Screening crystals of space group Cm that contain selenium for a target longitudinal speed of sound

Using PBEsol in the unnamed code, the longitudinal speed of sound is calculated for candidates from 13 crystals of space group Cm that contain selenium in turn until one lies within 0.1 km/s of 4.3 km/s.

Earlier calculations provide the mean nearest-neighbour distance of all candidates. They are collected in the table below.

```
candidate      mean nearest-neighbour distance (Å)
Mg2Cd2Se3S                                  2.5310
NaLi2TaSe3S                                 2.4348
CdCu2SiTe3Se                                2.4713
CdCu2SiSeO3                                 1.8997
HgCdSe2                                     2.6409
Hg4SeS3                                     2.5549
Cu2HgSnTeSeS2                               2.3968
ZnHg3Te2Se2                                 2.6105
Cd6SeS5                                     2.5287
GaCd2AgSe3S                                 2.4265
Ge3Sn3Te3SeS2                               2.7953
Cu2HgSiTeSeS2                               2.3115
Cu2HgGeTeSeS2                               2.3701
```

The candidates are crystals of space group Cm that contain selenium. For such crystals of space group Cm that contain selenium, earlier results link a larger mean nearest-neighbour distance with a lower longitudinal speed of sound in most cases. The choice relies on this link.

ZnHg3Te2Se2 is calculated first and gives 3.0 km/s. Since the value is below the target, a crystal with a smaller mean nearest-neighbour distance is chosen next. This is Cu2HgSiTeSeS2 (2.3115 Å), which gives 4.1 km/s. To bring the value up, CdCu2SiSeO3 is calculated next, with a smaller mean nearest-neighbour distance of 1.8997 Å. It yields 4.9 km/s. Result of the search: no match. To meet the target of 4.3 km/s, the wanted crystal should have a mean nearest-neighbour distance between 1.8997 Å and 2.3115 Å, judging from the computed values and the rule used to choose candidates. No untried candidate lies in this range. The best result was 4.1 km/s, for Cu2HgSiTeSeS2.